The task: find the biaxial strain in the (001) plane that gives Zn4CdTe5 (I-4m2) a mean nearest-neighbour distance of 2.7190 Å, within 0.0007 Å. We calculate with MACE-MPA-0 in MACE. We restrict the search to the settings we can compute, which are 0, +0.5, +1 and +1.5 %.

We start at 0 %. The result is 2.7099 Å. Our current result is too low. Because stretching a crystal usually moves its atoms apart, we choose +0.5 % next. That run gives 2.7135 Å. The change helps, but too little. The next run goes further, to +1.5 %, and yields 2.7209 Å. Between +0.5 % and +1.5 % the value crosses the target. At +1 %, inside this range, we find 2.7172 Å. We find no suitable setting. The target of 2.7190 Å falls between the results for the neighbouring settings +1 % and +1.5 %. Both lie outside the tolerance. Of the two, +1 % comes closest with 2.7172 Å. Interpolating in a straight line, we estimate the target at about +1.24 %.